At what biaxial strain in the (0001) plane does the density of ZrTe2 (CdI2 type) come to 6.87 g/cm³, within 0.02 g/cm³? Calculations with PBE+D3(BJ) in VASP answer this. The available settings are limited to -2, -1, 0, +1 and +2 %.

The first calculation is done at 0 %. It comes out at 6.77 g/cm³. Our current value is too low, and stretching a crystal usually lowers its density. The search therefore moves to −2 %, which gives 6.97 g/cm³. Drawing a straight line through the last two results, we expect the target near −1.0 %. We take the closest available setting, −1 %, and get 6.87 g/cm³. This is close enough to the target, and no further runs are needed.